Which of these 11 crystals that contain carbon reaches a bulk modulus of 121.08 GPa (within 5.00 GPa)? We check one candidate after another with r2SCAN+D3(BJ) calculations in VASP 6.6.1. For each candidate, the mean nearest-neighbour distance is already known from earlier calculations:

\begin{tabular}{lr}
\hline
candidate & mean nearest-neighbour distance (Å) \\
\hline
SeCO (R3m) & 1.345 \\
AgCNO (P2\_1/m) & 1.425 \\
AgCSN (P2\_1/m) & 1.600 \\
Si2GeC (I-42d) & 2.043 \\
Au2C2SN2O (Pm) & 1.450 \\
CO2 (rutile) & 1.167 \\
TeCO (R3m) & 1.418 \\
Se2C (rutile) & 1.693 \\
Si2SnC (I-42d) & 2.109 \\
CS2 (rutile) & 1.547 \\
SiC (zinc blende) & 1.880 \\
\hline
\end{tabular}

In earlier results for crystals that contain carbon, the crystals with a higher bulk modulus were mostly the ones with a larger mean nearest-neighbour distance, so we use the mean nearest-neighbour distance to guide the search. Our first calculation is for Se2C. The result is 5.46 GPa. Too low, so the next candidate should have a larger mean nearest-neighbour distance. We take Si2SnC (2.109 Å) and get 118.53 GPa. So this crystal matches within the tolerance, and the search stops here.